Among 11 crystals that contain hydrogen, one is sought whose volume per atom equals 13.3 Å³ to within 0.5 Å³. Calculations with PBE in VASP are made for a single candidate at a time. The mean atomic mass is already known for every candidate and is listed below.

\begin{tabular}{lrr}
\hline
candidate & structure & mean atomic mass (u) \\
\hline
SnH2 & Fm-3m & 40 \\
Dy2H & P6\_3/mmc & 109 \\
SbH & P-3m1 & 61 \\
Na4HF3 & Pm-3m & 19 \\
Sn2H & P6/mmm & 79 \\
H2Se & rutile & 27 \\
Al8H & P3m1 & 24 \\
Ti4HBr & P4/mmm & 45 \\
MgH2 & Immm & 9 \\
CuH2 & P4/mmm & 22 \\
Ca2Te2H5 & P4/mmm & 38 \\
\hline
\end{tabular}

Earlier results for crystals that contain hydrogen show that those with a higher mean atomic mass mostly have a larger volume per atom, and this guides the choice of candidates. First to be calculated is SnH2, with a volume per atom of 15.5 Å³. With the value above the target, a candidate with a lower mean atomic mass is needed, and H2Se (27 u) gives 14.1 Å³. Drawing a straight line through the two latest results gives a mean atomic mass of about 20 u. Na4HF3, with 19 u, is the nearest of those remaining and gives 13.2 Å³. The result is within tolerance of the target, which identifies this as the crystal sought.